**Screening crystals of space group P-62m by Debye temperature**

The target is a Debye temperature of 389.84 K, with a tolerance of 8.00 K. We compute candidates from 10 crystals of space group P-62m one after the other, using PET-OMat-S in UPET 0.3.1.

We take the volume per atom of each candidate from earlier calculations and collect it in the table below.

| candidate | volume per atom (Å³) |
|---|---|
| GaPt2 | 15.26 |
| VPdSi | 14.31 |
| Li6CoSn2 | 17.87 |
| HfCuSn | 18.73 |
| YGaPt | 19.87 |
| Ti3Co3SiGe2 | 13.47 |
| Zr3Co3SiGe2 | 15.30 |
| Ta6Si2B | 15.52 |
| NiRuSi | 12.51 |
| Hf3Co3SiGe2 | 14.93 |

Among crystals of space group P-62m, a larger volume per atom has mostly gone together with a lower Debye temperature in earlier results, and the search makes use of this.

1. We start with Zr3Co3SiGe2. The calculation gives 425.38 K.
2. Since the result is too high, we go to a larger volume per atom: Ta6Si2B, at 15.52 Å³, gives 391.82 K.

This crystal matches the target of 389.84 K, and the search stops after two runs.